In this protocol the shear strain between [0001] and [1-100] is varied until the mean nearest-neighbour distance of NbCo4W (P-6m2), calculated with SevenNet-l3i5 in SevenNet, matches 2.456 Å within 0.001 Å. The setup permits computations at 0, +1.2, +2.4 and +3.6 %, and no further settings are included in the series.

The first run, at 0 %, gives 2.467 Å. The extreme setting used in the first run produced a value that was too high, which leaves only one side of the range open. The run with +2.4 % follows and gives 2.459 Å. Fitting a straight line to the last two results suggests a setting of about +3.3 %. The run at +3.6 %, which is closest to this estimate, gives 2.454 Å. Since +2.4 % and +3.6 % are adjacent settings whose results bracket the target of 2.456 Å, and neither result falls within the tolerance, the search closes without success. The best available choice is +3.6 %, at 2.454 Å, and the straight line joining the two results meets the target at about +3.1 %.